## Finding the share of Pt replaced by Ru at which Pt (fcc) reaches a target density

The task is to bring the density of Pt (fcc) to 21.68 g/cm³, within 0.50 g/cm³, by changing the share of Pt replaced by Ru. Each run is an LDA calculation in GPAW 26.7.0. The choice is limited to 0, 25, 50, 75 and 100 %. A run at a setting in between is not possible.

We begin with 75 % and obtain 15.42 g/cm³. Too low. With only one point, the direction is unclear. A run at 50 % gives 17.77 g/cm³. The linear estimate from the last two runs is about 8 %. The closest setting we can use is 0 %. There the result is 22.01 g/cm³. The value matches 21.68 g/cm³ within the tolerance, and no further run is needed.